Adjusting share of Pb replaced by Si to reach a target lattice parameter a in PbO2 (rutile)

The aim is to find the share of Pb replaced by Si that brings the lattice parameter a of PbO2 (rutile) to 4.43 Å, within a tolerance of 0.04 Å. The calculations are carried out with PET-OMAD-S in UPET. No settings other than 0, 25, 50, 75 and 100 % could be computed in this series.

The initial run at 25 % returned 4.82 Å. As the value is too high and the direction is not yet known, a second point was calculated at 50 %. The result was 4.66 Å. A linear estimate from the last two results places the target near 86 %. The run at 75 %, the closest setting available, gave 4.42 Å. The target is thus met within the tolerance, and the search concludes.